# Search among crystals that contain vanadium for a given minimum direct gap

Among 14 crystals that contain vanadium, one with a minimum direct gap of 1.319 eV, within 0.080 eV, is sought. Each candidate gets its own PBE calculation in VASP. Earlier calculations give the mean nearest-neighbour distance of every candidate:

| candidate | mean nearest-neighbour distance (Å) |
|---|---|
| V2S5 (Pmmn) | 2.14 |
| Li2VCo3O8 (R-3m) | 1.91 |
| Li2NbVO6 (Amm2) | 1.83 |
| V3Sb3N8 (Pm) | 1.88 |
| NaLiV2O4 (P-3m1) | 2.06 |
| VAlAg4O6 (F222) | 1.99 |
| VCu3S4 (P-43m) | 2.25 |
| VGaO4 (Pmc2_1) | 1.87 |
| Na3VP2Cl2 (Fmm2) | 2.43 |
| VGaC2 (R3m) | 1.92 |
| Ca2VBiO6 (I4/m) | 2.05 |
| CaV2O6 (C2/m) | 1.79 |
| V4AgBiO12 (P-1) | 1.79 |
| VCoSi (half-Heusler) | 2.35 |

Among crystals that contain vanadium, a larger mean nearest-neighbour distance has mostly gone with a smaller minimum direct gap in earlier results, so that guides which candidate to try.

Starting with V2S5: 0.595 eV. To raise the result, the next crystal has a smaller mean nearest-neighbour distance: VGaC2, at 1.92 Å. Its calculation gives 1.365 eV. That matches the target of 1.319 eV within the tolerance. Search done after two runs.